# Setting the volume per atom of TiSeS (P-3m1) by varying the strain along [11-20] under uniaxial stress

The task is to find the strain along [11-20] under uniaxial stress at which TiSeS (P-3m1) has a volume per atom of 19.241 Å³, to within 0.010 Å³. Each run uses PBE+D3(BJ) in VASP 6.6.1. Runs can only be done at -0.8, 0, +0.8 and +1.6 %. Nothing in between is available.

A first run at 0 % gives a value of 19.140 Å³.

The value so far is too low. Since stretching a crystal usually gives it more volume, the next run moves to +0.8 %, which gives 19.237 Å³.

This meets the tolerance, which ends the search after two runs.